# Tuning the volume per atom of Co3NiSiGe (Pm) by biaxial strain in the (010) plane

At which biaxial strain in the (010) plane does the volume per atom of Co3NiSiGe (Pm) equal 11.544 Å³, within 0.030 Å³? PET-OMat-S calculations in UPET are used to answer this. Runs are available at 0, +1.5, +3 and +4.5 % and at no intermediate or further settings.

The run at 0 % is the first and gives 11.180 Å³. The result so far is too low. Since stretching a crystal usually gives it more volume, the next run used +1.5 %, which gave 11.356 Å³. A linear estimate based on the last two runs gives +3.1 %. This is rounded to the nearest available setting, +3 %, which gives 11.540 Å³. This is sufficiently close to the target of 11.544 Å³, so the search ends after three runs.